Which of 10 crystals that contain chromium has a maximum zone-centre phonon frequency without LO shift of 434.21 cm⁻¹, within 20.00 cm⁻¹? To find out, the maximum zone-centre phonon frequency without LO shift is calculated for one candidate at a time with PET-OMat-S in UPET. The bulk modulus of every candidate is already known from earlier calculations, as the following table shows.

```
candidate,structure,bulk modulus (GPa)
Ti3CrC2,P6_3/mmc,214.3
TiCrAlC,P6_3mc,140.7
MnCrCd2Pt2,R3m,110.2
CrAgS2,R3m,73.7
Ti2CrN3,P-3m1,237.4
TiCr3N4,Pm-3m,252.7
CrGeTe2,Pnnm,46.8
Cr3CoAs4,P2/m,94.6
HfNb2CrC4,R3m,248.5
Cr3Si4As2,C222,166.2
```

In earlier results for crystals that contain chromium, a higher bulk modulus has mostly been accompanied by a higher maximum zone-centre phonon frequency without LO shift. We use this trend to decide which of the candidates to examine. We start with CrAgS2, for which the calculation gives 365.72 cm⁻¹. The result falls short of the target. We therefore choose Cr3CoAs4, with its higher bulk modulus of 94.6 GPa, and the calculation gives 280.81 cm⁻¹. The result for Cr3CoAs4 moved away from the target, against the rule of thumb, so the bulk modulus is clearly not all that counts. The search continues nonetheless. Being below the target, the result points toward a higher bulk modulus, so we calculate Cr3Si4As2 (166.2 GPa) and find 424.07 cm⁻¹. This is within the tolerance around the target of 434.21 cm⁻¹, so the crystal sought has been found.